### Finding the pressure that gives GePb4C3 (P-4m2) a chosen density

This entry seeks the pressure at which GePb4C3 (P-4m2) has a density of 9.716 g/cm³. A deviation of 0.030 g/cm³ is accepted. The runs use PBEsol in VASP. The permitted settings are 0, 2, 4 and 6 GPa. Runs at other settings are not possible.

Starting at 2 GPa gives a value of 9.310 g/cm³.

The value so far is too low. It is known that pressure raises the density. The next setting is chosen on the side this points to. That setting is 6 GPa. It gives 9.733 g/cm³. This value counts as a match for the target of 9.716 g/cm³. The search ends here.